The effective electron mass of CdCl2 (R-3m) as a function of number of layers, and where it hits the target

We look for the number of layers that brings the effective electron mass of CdCl2 (R-3m) to 0.440 mₑ, within 0.005 mₑ, calculating each setting with LDA in FLEUR MaX-R8.1. Structural relaxation was done beforehand, with r2SCAN+D3(BJ). Only the settings 1, 2, 3 and 5 layers are available, so the search is limited to these values.

The first run, at 2 layers, gives 0.384 mₑ. Too low so far. To learn which way to move, we add a run at 3 layers, which gives 0.363 mₑ. Since the step went the wrong way, we run at 1 layer on the opposite side and get 0.443 mₑ. This is close enough to 0.440 mₑ: 0.443 mₑ at 1 layer, found in three runs.

Here is every run from the steps above, listed in the order we made them.

| layers | electron mass (mₑ) |
|---|---|
| 2 | 0.384 |
| 3 | 0.363 |
| 1 | 0.443 |